## Crystals that contain arsenic: screening for a target maximum zone-centre phonon frequency without LO shift

The task is to find which of 14 crystals that contain arsenic has a maximum zone-centre phonon frequency without LO shift of 557.37 cm⁻¹, within 30.00 cm⁻¹. The maximum zone-centre phonon frequency without LO shift is calculated for one candidate at a time with PET-MAD-S 1.6 in UPET. The candidates and their mean nearest-neighbour distance, as obtained in earlier calculations, are as follows.

```
candidate    structure  mean nearest-neighbour distance (Å)
Al6AsN5           P3m1                                 1.94
Al2SbAs         Pmn2_1                                 2.52
LuCuHgAs2         P3m1                                 2.61
GaTlAsP            R3m                                 2.50
In4As2PN           R3m                                 2.44
Al2GaIn2As5         Cm                                 2.49
Sr2AsBr           R-3m                                 3.14
CaAs2C            R-3m                                 2.06
In2BAsN2          Imm2                                 1.86
Ga3AsPN             Cm                                 2.12
CuAsN2           I-42d                                 1.88
Ga4Sb2AsP           Pm                                 2.46
Na4Au2SbAs        Amm2                                 2.83
Ta4Nb4As3P5         Pm                                 2.54
```

The choice is guided by a trend seen in earlier results for crystals that contain arsenic: where the mean nearest-neighbour distance is larger, the maximum zone-centre phonon frequency without LO shift is mostly lower.

1. For Al2SbAs, the first candidate, the calculation gave 361.64 cm⁻¹.
2. Too low. Following the rule of thumb, In4As2PN was chosen next for its smaller mean nearest-neighbour distance of 2.44 Å, and it gave 516.20 cm⁻¹.
3. The value lies below the target. The next calculation was for Ga3AsPN, which has a smaller mean nearest-neighbour distance (2.12 Å), and the result was 571.19 cm⁻¹.

This identifies the crystal in question, and no further candidates were examined.